### Controlling the volume per atom of Mo6PbS8 (R-3) by biaxial strain in the (0001) plane

At what biaxial strain in the (0001) plane does the volume per atom of Mo6PbS8 (R-3) reach 18.7 Å³ within 0.1 Å³? Runs with PBEsol in VASP settle this. Calculations are available only at -3, -1.5, 0, +1.5 and +3 %, so the answer must be chosen from these settings.

The first run, at 0 %, gives 18.2 Å³. It is known that stretching a crystal usually gives it more volume. The present value is too low, so the search moves to +1.5 % and obtains 18.6 Å³. This agrees with the target of 18.7 Å³ within the tolerance, so the search ends after two runs.